The task is to find the strain along [001] under uniaxial stress at which AlInSbP (Pmm2) has a minimum direct gap of 0.592 eV, within 0.006 eV, using G0W0@LDA in ABINIT 10.8.3. All structures had first been relaxed, using PBEsol. The choice is limited to -3, -2, -1 and 0 %, since runs are possible only there.

The search starts at 0 %, which gives 0.515 eV.

Too low at the end of the range: the first run leaves only one side to search. Running −2 % next gives 0.595 eV.

The result is within the tolerance, and no further run is needed.

By interpolation, the value 0.592 eV itself lies at about −1.92 %.